## Locating the share of S replaced by Se at which Hf3P2S3 (P-62m) attains a target maximum zone-centre vibration frequency

This study identifies, by calculation, the share of S replaced by Se required for the maximum zone-centre vibration frequency of Hf3P2S3 (P-62m) to equal 385.89 cm⁻¹ within 3.00 cm⁻¹. All runs use PET-OMat-S as implemented in UPET. The settings considered here are limited to 0, 33.3, 66.7 and 100 %.

The search begins at 0 %, where the value is 396.12 cm⁻¹. The starting setting lay at the end of the available range and produced a value that was too high. Only settings on one side are thus admissible, and 33.3 %, tested next, gives 387.63 cm⁻¹. The result agrees with 385.89 cm⁻¹ to within the tolerance, so the search ends here, after two runs in total.